Crystals of space group F-43m: picking a crystal by its density of states near the Fermi level

Among 9 crystals of space group F-43m, you look for a density of states near the Fermi level of 0.264 states/eV per atom, with a tolerance of 0.030 states/eV per atom. The calculations run one by one in CP2K with PBE. The structures come from an earlier relaxation with PBEsol, not with the method used here.

The table gives the mean atomic mass, already known, for every candidate.

```
candidate  mean atomic mass (u)
KLaHfBiO6                    66
MgInAgSn                     91
Li2AuSn                      82
KLaZrBiO6                    57
KLaTiBiO6                    53
AlCu2Ag                      65
MnFeAgGe                     73
TiPt4Mo                     154
NbCo4W                       85
```

The choice follows a trend from earlier results for crystals of space group F-43m. Where the mean atomic mass is higher, the density of states near the Fermi level is mostly higher as well.

1. First you compute MnFeAgGe and get 0.469 states/eV per atom.
2. The result lies above the target. You move to a lower mean atomic mass and pick AlCu2Ag (65 u), which yields 0.264 states/eV per atom.

That matches the target of 0.264 states/eV per atom, and the search ends after two runs.